For SnO2 (rutile), we look for the biaxial strain in the (001) plane at which the maximum zone-centre phonon frequency without LO shift comes to 747 cm⁻¹, within 2 cm⁻¹. Each run is a calculation with PBEsol in Quantum ESPRESSO 7.5. Calculations are available only at the following settings: -0.75, 0, +0.75 and +1.5 %.

The search begins at +0.75 %, where the result is 721 cm⁻¹. This is too low, and a single run does not show which way to go. So a second run is made at +1.5 %. It gives 708 cm⁻¹. From a straight line through the two most recent results, the target lies at about −0.75 %. So the next run is at −0.75 %, the nearest available setting. It gives 746 cm⁻¹. The search therefore ends after three runs, since the result is within the tolerance.